**The share of Zr replaced by Hf that gives ZrSiSe (P4/nmm) a chosen volume per atom**

At which share of Zr replaced by Hf does the volume per atom of ZrSiSe (P4/nmm) reach 17.709 Å³? A deviation of 0.020 Å³ is allowed. The runs use PBEsol in VASP. The settings at which a calculation may be performed are restricted to 0, 25, 50, 75 and 100 %.

A first calculation at 75 % gives 17.804 Å³.
The value is too high. With one run, the direction is open. A second run at 50 % yields 17.838 Å³.
The value moved away from the target. The direction must change. A run at 100 % gives 17.701 Å³.
The target is 17.709 Å³, and this is within the tolerance. We stop here.